**Finding a target band gap among crystals that contain hafnium**

Among 9 crystals that contain hafnium, we look for a band gap of 3.056 eV. A deviation of up to 0.100 eV is accepted. Candidates are calculated one by one with PBE, using Quantum ESPRESSO 7.5.

The table lists the formation energy for each candidate. These values come from earlier calculations.

| candidate | formation energy (eV/atom) |
|---|---|
| BaHfSnPbO6 (I-4) | -2.34 |
| HfTiMo2CN3 (P3m1) | -0.67 |
| HfTi2Ni3Sn3 (Imm2) | -0.55 |
| Hf3SnO8 (Amm2) | -2.98 |
| Hf2Ti2NbN5 (R3m) | -1.57 |
| Sr2HfSnO6 (P4/m) | -2.79 |
| NaLiHfWO6 (R3) | -2.54 |
| Zr3Hf2Pb5O15 (R3m) | -2.52 |
| HfNb2CN2 (P-3m1) | -1.14 |

In crystals that contain hafnium, formation energy and band gap mostly move in opposite directions: a higher formation energy goes with a smaller band gap. Earlier results show this, and we use it here.

First candidate: Sr2HfSnO6. Result: 3.292 eV. Above the target. Next candidate: Zr3Hf2Pb5O15, with a higher formation energy of -2.52 eV/atom. Result: 3.087 eV. This is the crystal we wanted. It took two runs.